Matching a prescribed band gap within crystals that contain gallium

Which of 11 crystals that contain gallium has a band gap of 1.307 eV, to within 0.050 eV? The band gap is obtained candidate by candidate from PBEsol calculations in Quantum ESPRESSO.

Each candidate's formation energy has been determined in earlier calculations. The values are as follows.

| candidate | structure | formation energy (eV/atom) |
|---|---|---|
| Al2GaIn5Sb2N6 | Pm | -0.31 |
| GaAlSb2 | R-3m | 0.02 |
| GaBSbP | R3m | 0.02 |
| Sr6GaP5 | P6_3/mcm | -1.03 |
| Al3Ga2P4N | Cm | -0.54 |
| Sc2GaN3 | Cmc2_1 | -1.40 |
| Ga3Ru2 | P6_3/mmc | -0.04 |
| Li2AlGaO4 | Pmn2_1 | -2.41 |
| GaInAsN | Pmm2 | -0.02 |
| GaInAs2 | Cm | -0.24 |
| ScGaCu2O4 | P-6m2 | -1.88 |

Earlier calculations on crystals that contain gallium indicate that formation energy and band gap mostly move in opposite directions: a higher formation energy usually accompanies a smaller band gap. The candidates are chosen accordingly.

The search begins with GaAlSb2, whose band gap comes out as 0.000 eV. As the result falls short of the target, the next candidate has a lower formation energy. This is Sr6GaP5, at -1.03 eV/atom, which gives 0.728 eV. Following a straight line through the two most recent results leads to a formation energy near -1.87 eV/atom. The next candidate is therefore ScGaCu2O4, at -1.88 eV/atom, giving 0.953 eV. A result below the target calls for a crystal with a lower formation energy. The next candidate, Li2AlGaO4 (-2.41 eV/atom), gives 3.767 eV. The search ended without a match. The results so far and the rule that guided the search place the wanted crystal at a formation energy between -2.41 eV/atom and -1.88 eV/atom, but none of the untried candidates lies in that range. The closest result was that of ScGaCu2O4, at 0.953 eV.